Among 10 crystals that contain bromine, the search looks for one with a density of 3.028 g/cm³ (within 0.200 g/cm³). Each candidate is calculated separately with LDA in VASP 6.6.1. Below, the candidates are listed with their mean atomic mass, which did not need to be calculated for the search.

```
candidate  structure  mean atomic mass (u)
LiBr       rock salt                 43.42
AgBr       rock salt                 93.89
KBr        NiAs type                 59.50
KBr         P6_3/mmc                 59.50
Na2BrCl         R-3m                 40.33
RbBr       NiAs type                 82.69
SrBr2          P-6m2                 82.48
KBr        CsCl type                 59.50
TlBr       CsCl type                142.14
Cs3Bi2Br9      P-3m1                109.70
```

Among crystals that contain bromine, earlier results suggest that a higher mean atomic mass mostly goes with a higher density. The search uses this to choose the next candidate.

The search begins with AgBr, which gives 7.155 g/cm³.

That is above the target. The next candidate therefore has a lower mean atomic mass: Na2BrCl, at 40.33 u, which gives 3.001 g/cm³.

This is the crystal that was looked for, found after two runs.